Target volume per atom of Cd2HgS3 (I-4m2): scan over biaxial strain in the (001) plane

The task was to find the biaxial strain in the (001) plane at which the volume per atom of Cd2HgS3 (I-4m2) reached 25.239 Å³, within 0.020 Å³. This was answered with calculations using PBEsol in VASP. Only the settings -2, -1, 0, +1 and +2 % were accessible to the calculations.

At 0 %, the first calculation gave 25.041 Å³.

The result was too low, and it is known that stretching a crystal usually gives it more volume. The search therefore moved to +2 %, which gave 25.249 Å³.

This met the requirement, and no further runs were made.

Interpolating between the runs, exactly 25.239 Å³ would have been reached at about +1.90 %.